**Selecting among crystals of space group R3m by elastic constant C12**

Which of 16 crystals of space group R3m has an elastic constant C12 of 43.36 GPa, within 4.00 GPa? The elastic constant C12 is calculated for one candidate at a time with PBEsol in the unnamed plane-wave code.

The following table gives the volume per atom of the candidates. The values come from earlier calculations.

| candidate | volume per atom (Å³) |
|---|---|
| B5SbAs3P | 13.979 |
| ZnInAsSe | 25.449 |
| TiSi8SnC10 | 11.103 |
| ZrTiVC2 | 12.231 |
| Zn2TeSe | 25.101 |
| AlGaIn2Sb4 | 31.694 |
| Hg5Te4Se | 33.346 |
| Ga5Sb4As | 27.358 |
| GaIn3Sb2P2 | 28.314 |
| ScZnInO4 | 12.537 |
| Al2CS | 15.335 |
| Al5AsP3N | 18.759 |
| Hg2TeSe | 31.640 |
| Cs2TiBr3Cl3 | 31.602 |
| Sc2GaIn2N5 | 11.362 |
| Al4GaAs5 | 22.810 |

Among crystals of space group R3m, a larger volume per atom has in earlier results mostly gone together with a lower elastic constant C12. The search draws on this tendency. The first candidate is Hg2TeSe. Its elastic constant C12 comes out as 36.09 GPa. The next candidate, Cs2TiBr3Cl3, has a smaller volume per atom of 31.602 Å³, since the last result was too low. It gives 7.24 GPa. Against the rule of thumb, Cs2TiBr3Cl3 lies further from the target than before. The volume per atom is therefore not the only influence. The search goes on. Since the value is too low, the next candidate should have a smaller volume per atom. For Zn2TeSe (25.101 Å³), the result is 38.00 GPa. A straight line through the last two results puts the target at a volume per atom of about 23.968 Å³. Among the remaining candidates, Al4GaAs5 comes nearest with 22.810 Å³, and it gives 45.10 GPa. This meets the target of 43.36 GPa within the tolerance. The crystal sought has been found after four runs.